Target: a volume per atom of 13.966 Å³ ± 0.020 Å³ for BAs (zinc blende). Runs with PBEsol in VASP vary the strain along [111] under uniaxial stress until the target is met. Runs are possible only at 0, +1.5, +3 and +4.5 %.

A run at 0 % opens the search with 13.632 Å³.

Because stretching a crystal usually gives it more volume, a value that is too low calls for a step toward +3 %. That run yields 13.960 Å³. This lies within the tolerance, so the search ends after two runs.